At which share of P replaced by As does the density of NaPH6 (R-3m) reach 1.728 g/cm³, within 0.040 g/cm³? We answer this with PBE calculations in GPAW 26.7.0. Calculations are available only at 0, 33.3, 66.7 and 100 %.

Starting at 0 % gives 1.419 g/cm³. Since the first run used an end setting and fell short, the remaining candidates lie on one side only. The next run, at 33.3 %, gives 1.709 g/cm³. This is within tolerance, and the search ends.